Using HSE06@PBE in GPAW, the band gap of WMo3Se4S4 (Pm) is calculated at several values of the biaxial strain in the (001) plane until it comes to 0.96 eV, within 0.02 eV. Structural relaxation was done first, with rev-vdW-DF2, and the calculations here were run on the resulting structures. The available settings are -2, -1, 0, +1 and +2 %. Runs at other values are not possible.

We start at 0 % and obtain 1.31 eV. This is too high, and one run does not show which way to go, so a second run is made at -2 %. It gives 1.37 eV. That moved away from the target. Going the other way, to +1 %, gives 1.15 eV. The change went the right way, so we go on to +2 %. The result is 0.96 eV. Since this lies within the tolerance, the setting is accepted and the search ends.